We wanted to find the thickness of a film with (110) faces at which the ionisation energy of GaSb (zinc blende) came to 4.671 eV, within 0.007 eV, and answered this with r2SCAN calculations in VASP 6.6.1. All crystal structures had been relaxed beforehand with PBEsol. Only 4.3, 8.6, 13 and 17.3 Å were open to calculation, so the answer had to be chosen from among these values.

The first run, at 8.6 Å, gave 4.715 eV. As the first value was too high and its trend unknown, a second run was made at 13 Å, which gave 4.667 eV. This was within the tolerance of the target, and the search ended after two runs.